We sought the share of N replaced by P at which the bulk modulus of YN (rock salt) reaches 121 GPa within 4 GPa, using PET-OMat-S calculations in UPET 0.3.1. Calculations are available only at the following settings: 0, 25, 50, 75 and 100 %.

The first run, at 100 %, gives 82 GPa. A value below the target at the limiting setting restricted the search to the settings on the opposite side. Accordingly, 50 % was chosen for the second run, and it gave 108 GPa.

A straight line through the last two runs reaches the target at about 25 %. The nearest available setting, 25 %, gives 122 GPa. This agrees with the target of 121 GPa within the tolerance, and the search ends after three runs.